The pressure at which In2Ag (I4/mcm) reaches a target mean nearest-neighbour distance

The question here is which pressure gives In2Ag (I4/mcm) a mean nearest-neighbour distance of 2.8836 Å, within 0.0030 Å. We calculate the mean nearest-neighbour distance with PBEsol, using the unnamed plane-wave code. Only the settings 0, 1, 2 and 4 GPa are open to us for calculations.

We begin with a run at 0 GPa, which gives 2.8993 Å.

So far the result is too high. We know that pressure usually brings the atoms closer together. This points to 1 GPa, which yields 2.8853 Å. The search stops here, with two runs in total, because this value matches 2.8836 Å closely enough.